# Crystals that contain lead screened by density

Among 11 crystals that contain lead, one is sought whose density lies within 0.10 g/cm³ of 5.95 g/cm³. Each candidate is calculated in turn with PET-OMat-S in UPET. The candidates with their known mean atomic mass are as follows.

| candidate | mean atomic mass (u) |
|---|---|
| Li2CdPb (F-43m) | 83.37 |
| Ge3Pb (P3m1) | 106.27 |
| Co2SnPb3 (Fmm2) | 143.03 |
| Sn2PbTe2Se (P2_1/m) | 129.80 |
| Si3Ge5Pb3C (P3m1) | 90.08 |
| Ba3Pb2O7 (I4/mmm) | 78.20 |
| Si5Ge4PbC2 (Cm) | 55.18 |
| Mg2Pb3Se5 (I4/mmm) | 106.51 |
| Si2Pb (Cm) | 87.79 |
| Sn3Pb3SeS5 (Cm) | 101.42 |
| Na4Li8Hg3Pb (Pm-3m) | 59.78 |

Earlier work on crystals that contain lead shows that a higher mean atomic mass is mostly found together with a higher density, and this is used to direct the search.

1. Sn2PbTe2Se is calculated first, giving a density of 6.75 g/cm³.
2. Too high. Moving to a lower mean atomic mass, the search takes Mg2Pb3Se5, whose mean atomic mass is 106.51 u, and obtains 6.58 g/cm³.
3. This is too high, so a crystal with a lower mean atomic mass is taken next: Si3Ge5Pb3C, with 90.08 u. It gives 6.00 g/cm³.

This crystal is therefore the one sought, and no further candidates are examined.